Setting the minimum direct gap of AuHO (Aem2) by variation of biaxial strain in the (100) plane

The question addressed was at what biaxial strain in the (100) plane the minimum direct gap of AuHO (Aem2) would be 0.30 eV, with a tolerance of 0.01 eV. It was answered by a series of PBE+D3(BJ) calculations in GPAW. Runs were possible only at the following settings: -2.4, -1.6, -0.8 and 0 %.

The initial setting was 0 %, for which 0.42 eV was obtained. Because the opening run sat at an extreme of the range and its result exceeded the target, the search continued from the one side left open. Setting -0.8 % was tried next and yielded 0.39 eV. Although the previous step moved towards the target, it fell short, and a run at -2.4 % followed. The result was 0.30 eV. This met the target of 0.30 eV within the tolerance, and no further runs were made.